Selection of a crystal with a given mean nearest-neighbour distance from crystals of space group P4/nmm that contain ruthenium

This search determines which of 11 crystals of space group P4/nmm that contain ruthenium reaches a mean nearest-neighbour distance of 2.49 Å within 0.01 Å. The mean nearest-neighbour distance is obtained with PBEsol in Quantum ESPRESSO, for one candidate per run.

The following table gives the mean atomic mass of every candidate, which is available in advance.

| candidate | mean atomic mass (u) |
|---|---|
| RhRu | 102 |
| FeRu | 78 |
| LaRuSi | 89 |
| NiRu2 | 87 |
| TiRuGe | 74 |
| IrRu | 147 |
| NiRu | 80 |
| RuWN | 100 |
| TiRu | 74 |
| RuMoN | 70 |
| PdRu | 104 |

In earlier results for crystals of space group P4/nmm that contain ruthenium, crystals with a higher mean atomic mass mostly also had a larger mean nearest-neighbour distance, and this is used to direct the search.

Candidate 1: RhRu. Calculated mean nearest-neighbour distance: 2.65 Å. Since the value exceeds the target, the search moves to a lower mean atomic mass. NiRu2, at 87 u, gives 2.55 Å. A straight line through the last two results puts the target at a mean atomic mass of about 78 u. Of the remaining candidates, FeRu (78 u) comes nearest. It gives 2.50 Å. The value lies within the tolerance around the target of 2.49 Å, so this crystal is the one sought.